Calculations with SevenNet-0 in SevenNet 0.13.0 determine at which biaxial strain in the (010) plane the volume per atom of FeHO2 (Pnma) comes to 9.222 Å³ within 0.030 Å³. The available settings are limited to 0, +1, +2 and +3 %.

The first run, at +2 %, gives 9.162 Å³.

The current value is too low. Since stretching a crystal usually gives it more volume, the next run uses +3 % and gives 9.302 Å³.

Between +2 % and +3 %, two adjacent settings, the result passes the target of 9.222 Å³, but neither run lands within the tolerance. We report +2 % as the closest, with 9.162 Å³. Linear interpolation places the target at about +2.4 %.